In this section I look for the strain along [100] under uniaxial stress that brings the volume per atom of CdZnS2 (P-4m2) to 22.702 Å³, within 0.020 Å³, with calculations done in VASP at the PBE level. Only the settings -4.5, -3, -1.5 and 0 % were available for the runs.

Starting at 0 %, the calculation returns 22.980 Å³. It is known that stretching a crystal usually gives it more volume. As the current value was too high, this pointed towards −1.5 %, and that run returned 22.846 Å³. The last two runs give a straight line that meets the target at roughly −3.1 %, and the run at the closest available setting, −3 %, gives 22.701 Å³. Since this result lies within the tolerance, the search was complete after three runs.